This part of the data set records a search for the pressure that brings the volume per atom of Al2Ga2InSb5 (Imm2) to 27.48 Å³, to within 0.10 Å³, using calculations with PBE+D3(BJ) in CP2K 2026.2. Because runs are possible only at 0, 2, 4 and 6 GPa, any setting outside this list lies beyond what the data set can address.

At 4 GPa, the starting point, the calculation yields 28.33 Å³. The result up to here was too high. Given that pressure lowers the volume per atom, the appropriate next setting was 6 GPa, and it gave 27.54 Å³. As this lies within the tolerance of the target, the search ended at this point.